Problem: from 10 crystals that contain oxygen, find a crystal with a density of 4.92 g/cm³ (tolerance 0.10 g/cm³). The density is computed with SevenNet-0 in SevenNet for one candidate at a time.

The mean atomic mass of each candidate is already known and listed below.

| candidate | mean atomic mass (u) |
|---|---|
| ZrTiPb2O6 (P4mm) | 65 |
| Sr2ZrTiO6 (Pmm2) | 41 |
| SrPbO3 (Cmcm) | 69 |
| CdCuW2O8 (P2) | 56 |
| ZnAgAsO4 (I-4) | 45 |
| BaCa3Ti4O12 (Im-3m) | 32 |
| BaHf2SnO6 (P4/mmm) | 71 |
| Sn2TeO5 (C2/c) | 56 |
| Ba3CaMg2B3O9F3 (R3) | 35 |
| ZnCuPb2O6 (R3) | 64 |

Among crystals that contain oxygen, earlier results show a common trend: the higher the mean atomic mass, the higher the density, in most cases. This trend directs the search.

We start with Ba3CaMg2B3O9F3, which gives 3.98 g/cm³. The value is too low. Moving to a higher mean atomic mass, we calculate Sr2ZrTiO6, whose mean atomic mass is 41 u, and obtain 4.92 g/cm³. The search ends here after two runs: this crystal meets the target.